We search 10 antimony-doped crystals for a substitution energy of 3.8 eV, allowing 0.2 eV. One candidate at a time is calculated with PBEsol in VASP 6.6.1. The change in volume per atom of every candidate is already known from earlier calculations. The table lists these values.

```
candidate	crystal structure	defect	change in volume (%)
Ni3Sn2S2	R-3m	Sb-doped, cell of 28 atoms	0.13
Sn	P6_3/mmc	Sb-doped, cell of 36 atoms	0.42
CdHg2Te2Se	P3m1	Sb-doped, cell of 24 atoms	1.01
Mg2ZnCdS4	R3m	Sb-doped, cell of 32 atoms	2.50
TiSi4C5	R3m	Sb-doped, cell of 40 atoms	2.29
Mg4Se3S	Pm	Sb-doped, cell of 32 atoms	2.62
MgTiO3	R3c	Sb-doped, cell of 40 atoms	1.76
Ba2TiNbO6	P4/mmm	Sb-doped, cell of 40 atoms	3.80
MoSiC2	P-4m2	Sb-doped, cell of 32 atoms	1.07
Si2GeSn	P-4m2	Sb-doped, +2% biaxial strain in the (001) plane, cell of 32 atoms	-0.33
```

Guide for the search: in earlier results for antimony-doped crystals, a larger change in volume per atom mostly came with a higher substitution energy. For the first candidate, Sb-doped Sn, the result is 0.5 eV. Too low, so we move to a larger change in volume per atom. For Sb-doped TiSi4C5, with 2.29 %, the result is 3.3 eV. Joining the last two results by a straight line gives a change in volume per atom of about 2.62 %. Among those left, Sb-doped Mg4Se3S, at 2.62 %, is nearest. Its result is 3.8 eV. This crystal is the one sought, and the search ends.